Finding the biaxial strain in the (0001) plane at which GaN (wurtzite) reaches a chosen volume per atom

Here I looked for the biaxial strain in the (0001) plane that gives GaN (wurtzite) a volume per atom of 11.14 Å³, allowing a deviation of 0.04 Å³. All runs used AM05 in SIESTA. Since the calculations can only be done at -2, -1, 0, +1 and +2 %, the question really comes down to which of these settings gets closest.

A first run at +2 % gives 11.86 Å³. The current result is too high, and stretching a crystal usually gives it more volume. Putting those two together, the next setting to try was +1 %. It gave 11.68 Å³.

From the last two runs, a linear estimate gives about −2.0 %. Taking the nearest available setting, −2 %, the result is 11.15 Å³. Since this is within the tolerance, the search is finished, with three runs in total.

The table below collects all of these runs, in the sequence in which they were carried out.

\begin{tabular}{lr}
\hline
strain (\%) & volume per atom (Å³) \\
\hline
2 & 11.86 \\
1 & 11.68 \\
-2 & 11.15 \\
\hline
\end{tabular}